# Screening crystals of space group I4/mmm for a chosen value of maximum zone-centre phonon frequency without LO shift

Among 10 crystals of space group I4/mmm, we look for one whose maximum zone-centre phonon frequency without LO shift is 253.06 cm⁻¹, allowing 10.00 cm⁻¹. Each candidate's maximum zone-centre phonon frequency without LO shift is calculated in turn using PBEsol in VASP 6.6.1. The table below gives the mean atomic mass of each candidate, which is already known.

| candidate | mean atomic mass (u) |
|---|---|
| CaRu2Ge2 | 77.5 |
| InAuSn | 143.5 |
| LiNi2P2 | 37.3 |
| LaIr2Si2 | 115.9 |
| Sr3SeO2 | 62.3 |
| Gd2TeO2 | 94.8 |
| InCuAu2 | 143.1 |
| Al2Co | 37.6 |
| TaNi3 | 89.3 |
| NiCuSn | 80.3 |

To decide which candidate to try, we rely on earlier results for crystals of space group I4/mmm, in which those with a higher mean atomic mass mostly have a lower maximum zone-centre phonon frequency without LO shift.

We start with CaRu2Ge2 and obtain a maximum zone-centre phonon frequency without LO shift of 287.02 cm⁻¹. The value is too high. A higher mean atomic mass should help, so we take TaNi3, whose mean atomic mass is 89.3 u, and obtain 254.25 cm⁻¹. This crystal satisfies the target of 253.06 cm⁻¹, which ends the search.